## Selecting from crystals of three elements by target transverse speed of sound

Calculations with PBE+D3(BJ) in CP2K are run on one candidate at a time to find which of 10 crystals of three elements has a transverse speed of sound of 4.4 km/s, within 0.1 km/s. Known values of mean atomic mass for all candidates are as follows.

| candidate | mean atomic mass (u) |
|---|---|
| KBiO3 (cubic perovskite) | 59 |
| BaHgO2 (R-3m) | 92 |
| B2PN (P-4m2) | 17 |
| GaInSb2 (R3m) | 107 |
| Mg4ZnO5 (I4/m) | 24 |
| ZnSiN2 (R3m) | 30 |
| K3LiI4 (Pm-3m) | 79 |
| AlIn2As3 (P3m1) | 80 |
| Al4SbAs3 (Pmm2) | 57 |
| GaPO4 (I-4) | 27 |

In crystals of three elements, as earlier results show, a lower transverse speed of sound mostly accompanies a higher mean atomic mass. The search uses this as a guide.

First comes BaHgO2. Its transverse speed of sound is 1.3 km/s.

That is too low. The next candidate has a lower mean atomic mass: Al4SbAs3 (57 u), which gives 3.1 km/s.

By a linear estimate, the target corresponds to a mean atomic mass of about 32 u. Of the remaining candidates, ZnSiN2 is closest at 30 u. Its result is 4.4 km/s.

That matches the target of 4.4 km/s within the tolerance, so this is the crystal looked for, found after three runs.